Calculations with HSE03 in VASP search 14 crystals of four elements for a band gap of 3.325 eV, within 0.200 eV. One candidate is calculated at a time. The calculations used structures relaxed beforehand with PBE. The mean atomic mass is already available for each candidate. It is shown in the table.

| candidate | mean atomic mass (u) |
|---|---|
| GaInAsP (P1) | 73 |
| La2LuAlO6 (P4/mmm) | 58 |
| ZrHfTi2O8 (I-4m2) | 41 |
| Zr2CuSbO6 (P4/mmm) | 46 |
| K3PSe2S2 (Fmm2) | 46 |
| Al3GaB2P6 (Cm) | 30 |
| Al2GaAsP2 (P3m1) | 43 |
| KNaZn2F6 (Fm-3m) | 31 |
| Ti3Pt3SiGe2 (I-4m2) | 100 |
| Co2WMoO8 (P2) | 44 |
| Na2TiWO6 (R3) | 37 |
| Ga3SbAsP (Imm2) | 73 |
| BaSrTi2O6 (I4mm) | 42 |
| Zn4TeSeS2 (Cm) | 67 |

Among crystals of four elements, a higher mean atomic mass mostly goes with a smaller band gap, according to earlier results. The search made use of this.

1. The first calculation, for KNaZn2F6, gives 5.519 eV.
2. This exceeds the target. La2LuAlO6 is chosen next, since its mean atomic mass of 58 u is higher. The result is 3.413 eV.

The crystal meets the condition. The search took two runs.